This section finds the biaxial strain in the (0001) plane at which the mean nearest-neighbour distance of Ge (P6_3/mmc) comes to 2.4864 Å, within 0.0040 Å, using calculations with PET-OMat-S in UPET. Calculations are available only at -3, -2, -1 and 0 %.

The calculation at 0 %, the first in the series, gives 2.4929 Å.

So far the value is too high. It is known that stretching a crystal usually moves its atoms apart, and this points to −2 % as the next setting. The calculation there gives 2.4581 Å.

The results at −2 % and 0 % bracket the target. The next setting, −1 %, lies between them and gives 2.4752 Å.

Neither −1 % nor 0 % gives a result within the tolerance, even though they are neighbours and the target of 2.4864 Å lies between their results. The closer one is 0 %, at 2.4929 Å. A straight-line estimate puts the target at about −0.4 %.